We search for the biaxial strain in the (0001) plane that gives SnS2 (CdI2 type) a mean nearest-neighbour distance of 2.562 Å within 0.002 Å. The mean nearest-neighbour distance is calculated with MACE-MPA-0+D3(BJ) in MACE. Only the settings -1.6, -0.8, 0, +0.8 and +1.6 % are available for calculation.

Starting at 0 %, the result is 2.575 Å. The search has so far given a value that is too high. We used the fact that stretching a crystal usually moves its atoms apart to choose the next setting. That setting is -1.6 %. The result is 2.559 Å. Between -1.6 % and 0 % the value crosses the target. At -0.8 %, within that range, the result is 2.567 Å. The results for -1.6 % and -0.8 % lie on either side of the target of 2.562 Å. These two settings are neighbours in the available set. Both results miss the tolerance. The nearer one belongs to -1.6 % and equals 2.559 Å. The target would be reached at about -1.30 % on a straight line between them.